### The biaxial strain in the (10-10) plane required for a given maximum zone-centre phonon frequency without LO shift of Si3Sn (P-3m1)

The maximum zone-centre phonon frequency without LO shift of Si3Sn (P-3m1) depends on the biaxial strain in the (10-10) plane. The setting at which it reaches 474.32 cm⁻¹, within 1.00 cm⁻¹, is located here by calculations with PBEsol in VASP. It should be understood that results can be obtained solely at -1.5, -1, -0.5 and 0 %.

The search begins at −1 %, where the value obtained is 477.12 cm⁻¹. The result lies above the target. To establish which way to move, a second run is made at −1.5 %, yielding 480.55 cm⁻¹. According to a straight line through the last two points, the target lies at about −0.59 %. Of the available settings, −0.5 % is nearest. It yields 471.69 cm⁻¹. Between the adjacent settings −1 % and −0.5 % the result passes the target of 474.32 cm⁻¹, yet neither falls within the tolerance. Interpolating linearly gives about −0.74 % as the point where the target would be reached. Of the two, −0.5 % comes closest, at 471.69 cm⁻¹.